Search over biaxial strain in its plane for the mean nearest-neighbour distance of CdF2 (single layer)

Target for CdF2 (single layer): mean nearest-neighbour distance of 2.3059 Å, tolerance 0.0010 Å. The setting varied is biaxial strain in its plane. Calculations use PBE in Quantum ESPRESSO. The grid of settings is fixed at 0, +1, +2 and +3 %, so every run has to use one of these.

The starting run, at 0 %, yields 2.2785 Å. As stretching a crystal usually moves its atoms apart, a value that is too low calls for a step toward +2 %. That run gives 2.2966 Å. Drawing a line through the last two results gives about +3.0 %. At +3 % the result is 2.3064 Å. The target is met within tolerance after three runs. No further runs.